We want a crystal with an effective electron mass of 0.21 mₑ, within 0.01 mₑ, from a list of 10 crystals that contain tin. Method: mBEEF, program: VASP, one candidate per run.

For a start, here is the band gap of each candidate from earlier calculations.

| candidate | structure | band gap (eV) |
|---|---|---|
| Sn4Se5S3 | Cm | 1.0 |
| Cd2SiSnP4 | I-4 | 1.7 |
| HfSnS4 | I-4 | 1.9 |
| Si2Ge3SnN8 | Pm | 2.7 |
| NaGaSnS4 | I-4 | 3.0 |
| GaAgSnS4 | I-4 | 1.8 |
| LiGaSnS4 | I-4 | 2.8 |
| Li4SnO4 | Cmcm | 3.4 |
| Sn4Se7S | R3m | 0.9 |
| GaAuSnS4 | I-4 | 1.3 |

The choice is guided by earlier results for crystals that contain tin, where a larger band gap mostly came with a larger effective electron mass. Starting with Li4SnO4: 0.58 mₑ. Too high, so we chose GaAuSnS4, with a smaller band gap of 1.3 eV. It gives 0.21 mₑ. This is the crystal we were looking for, found after two runs.